The aim is to find the share of Al replaced by Ga at which the lattice parameter a of InAlSb2 (P-4m2) reaches 4.4756 Å within 0.0010 Å. Each run uses PBEsol in VASP. Only the settings 0, 25, 50, 75 and 100 % are available for calculation.

Starting at 0 %, the result is 4.4812 Å. A value that is too high at the end of the range leaves only one direction open. This was the case for the first run. The next run used 50 %. The calculation gave 4.4699 Å.

The last two runs, joined by a straight line, point to about 25 %. The closest available setting, 25 %, gives 4.4757 Å. The deviation from 4.4756 Å is within the tolerance. In total, the search took three runs.